We look for the pressure that brings the mean nearest-neighbour distance of Mo (bcc) to 2.726 Å, within 0.001 Å, calculating each setting with r2SCAN in VASP 6.6.1. We can only run the calculations at 0, 1.5, 3 and 4.5 GPa.

At 0 GPa, the first result is 2.731 Å. So far the result is too high. We know that pressure usually brings the atoms closer together, so the next run uses 1.5 GPa. It gives 2.726 Å. This is within the tolerance, so the search ends here.